Selecting from crystals of three elements by their band gaps

Which of 11 crystals of three elements has a band gap of 2.421 eV, within 0.200 eV? To answer this, r2SCAN calculations are run in GPAW on one candidate after another. All structures entering these calculations had previously been relaxed with PBEsol. The following table gives the mean atomic mass of each candidate, which is known beforehand.

\begin{tabular}{lr}
\hline
candidate & mean atomic mass (u) \\
\hline
NaAu2N (P4/mmm) & 107.7 \\
SiP2O7 (P2\_1/c) & 20.2 \\
K2TiCl6 (Fm-3m) & 37.6 \\
ScAl3O6 (Cm) & 22.2 \\
NbAg3O4 (C2/c) & 60.1 \\
CsRbH2 (P4/mmm) & 55.1 \\
HfSi2O6 (C2) & 36.7 \\
HfRuB (P-62m) & 96.8 \\
LiPN2 (I-42d) & 16.5 \\
TaCu3S4 (P-43m) & 62.5 \\
YInN2 (R-3m) & 57.9 \\
\hline
\end{tabular}

Among crystals of three elements, earlier results show that those with a higher mean atomic mass mostly have a smaller band gap. This trend guided the choice of candidates.

As a starting point, NbAg3O4 is calculated, giving a band gap of 1.193 eV.

The value falls short of the target, and the search therefore moves to a lower mean atomic mass. For K2TiCl6, with a mean atomic mass of 37.6 u, the result is 2.415 eV.

This crystal therefore meets the target of 2.421 eV, and no further candidates need to be examined.